We search 8 crystals of space group P-31m for one with a formation energy of -0.9343 eV/atom to within 0.0500 eV/atom, running LDA calculations in CP2K one candidate at a time.

Earlier calculations give the volume per atom of each candidate, listed below.

```
candidate    volume per atom (Å³)
HgAs2O6                     11.28
NiAs2O6                      9.40
NiP2O6                       8.16
GaGeTe3                     28.51
Zr10SiSb6As                 20.09
PbAs2O6                     12.34
GeSn2Se6                    23.83
NiSb2O6                     11.05
```

For crystals of space group P-31m, earlier results suggest a simple guide: a larger volume per atom usually comes with a higher formation energy.

For GaGeTe3, the first candidate, we obtain -0.1044 eV/atom.

That is too high, so the next candidate should have a smaller volume per atom: Zr10SiSb6As, with 20.09 Å³. It gives -0.9256 eV/atom.

That meets the target of -0.9343 eV/atom, and this crystal is the one we were after.